The aim here is to find the strain along [001] under uniaxial stress that gives TaVGe4 (Pmc2_1) a volume per atom of 15.986 Å³, within 0.010 Å³. I ran the calculations with r2SCAN in GPAW. The available settings are -1, 0, +1 and +2 %. No runs are possible between or beyond these values.

I began with a run at 0 % and got 16.058 Å³. The current value is too high. Stretching a crystal usually gives it more volume, so I chose -1 % as the next setting. It gave 15.988 Å³. Since this lies within the tolerance, no further runs were needed. The search took two runs in total.